### Picking out one of the crystals of space group Pm-3m by its maximum zone-centre phonon frequency without LO shift

This search asks which of 9 crystals of space group Pm-3m reaches a maximum zone-centre phonon frequency without LO shift of 347.4 cm⁻¹, within 10.0 cm⁻¹. We use PBEsol in the unnamed code and calculate one candidate at a time.

The following table gives, for each candidate, the bulk modulus found in earlier calculations.

| candidate | bulk modulus (GPa) |
|---|---|
| Sc4O | 84.3 |
| HfNb3CN3 | 318.0 |
| Zr3HfN4 | 274.3 |
| Sr3GaO | 42.2 |
| YSc3N | 82.6 |
| Y3InO | 89.8 |
| Ca3MgO | 43.8 |
| Pd3RuSi8 | 156.0 |
| La3MgO | 61.2 |

A useful guide here comes from earlier results for crystals of space group Pm-3m. In these, a higher bulk modulus is mostly found together with a higher maximum zone-centre phonon frequency without LO shift, and we chose candidates accordingly.

We begin the search with YSc3N and obtain a maximum zone-centre phonon frequency without LO shift of 299.9 cm⁻¹.

We need to bring the value up, so the next crystal should have a higher bulk modulus. We pick Pd3RuSi8 (156.0 GPa) and get 383.4 cm⁻¹.

We need to bring the value down, so the next crystal should have a lower bulk modulus. We pick Y3InO (89.8 GPa) and get 405.5 cm⁻¹.

With Y3InO, the value went the wrong way, contrary to what the rule of thumb suggests. Evidently the bulk modulus alone does not decide the outcome. We carry on. We need to bring the value down, so the next crystal should have a lower bulk modulus. We pick Sc4O (84.3 GPa) and get 340.9 cm⁻¹.

This crystal fulfils the target of 347.4 cm⁻¹. It is the one we were looking for, found after four runs.